### Search over strain along [11-20] under uniaxial stress for a given Poisson's ratio of InN (wurtzite)

Task: set the strain along [11-20] under uniaxial stress so that the Poisson's ratio of InN (wurtzite) is 0.317, within 0.001. Method: PBEsol. Program: Quantum ESPRESSO. Calculations can be done at 0, +1.2, +2.4 and +3.6 % and at no other setting.

Run 1 is at 0 %. It gives 0.324. Run 1 was at an end of the available range. The value was too high. The search continues on the one remaining side. Setting +1.2 % gives 0.321. The last two runs define a straight line. It meets the target near +2.8 %. The closest setting is +2.4 %, which gives 0.317. This is within the tolerance. The search ends.